### Adjusting biaxial strain in the (001) plane to reach a target volume per atom in AlGa2As3 (Imm2)

At which biaxial strain in the (001) plane does the volume per atom of AlGa2As3 (Imm2) reach 23.42 Å³, within 0.04 Å³? We answer this with calculations using GFN1-xTB in tblite. Runs can be done at -2, -1, 0, +1 and +2 %, and at no other setting.

At 0 %, the first run gives 23.21 Å³. The next run uses +1 % and gives 23.42 Å³. This choice follows from two facts: the value so far is too low, and stretching a crystal usually gives it more volume. No further runs are needed, because this value is within the tolerance. In total, the search took two runs.